### The mean nearest-neighbour distance of HfSe2 (CdI2 type) as a function of biaxial strain in the (0001) plane

The aim of this series is to determine at which biaxial strain in the (0001) plane the mean nearest-neighbour distance of HfSe2 (CdI2 type) reaches 2.639 Å, within 0.002 Å. Calculations with PBE+D3(BJ) in GPAW are used to answer this. The runs are restricted to -4.5, -3, -1.5 and 0 %, and no other settings are available.

The initial run was made at 0 % and produced 2.669 Å. It is established that stretching a crystal usually moves its atoms apart. Given that the value so far is too high, the next setting to examine is -1.5 %, and its result is 2.658 Å. On a straight-line estimate through the last two results, the target lies at about -4.1 %. The next run was therefore made at -4.5 %, the nearest possible setting, and gave 2.639 Å. This lies within the tolerance of the target, and the search is concluded after three runs.